At which biaxial strain in the (110) plane does Sr2TaGaO6 (Fm-3m) have a band gap of 3.64 eV, to within 0.01 eV? We address this with PBEsol calculations in VASP. Runs were possible only at the settings 0, +1, +2 and +3 %.

A first calculation at +1 % returns 3.84 eV. The value is too high. A single run cannot show the trend, so we also run at 0 %. That gives 3.93 eV.

Fitting a straight line to the last two runs points to about +3.2 %. We take +3 % as the nearest option. The result is 3.64 eV. The result falls within the tolerance. In total, the search took three runs.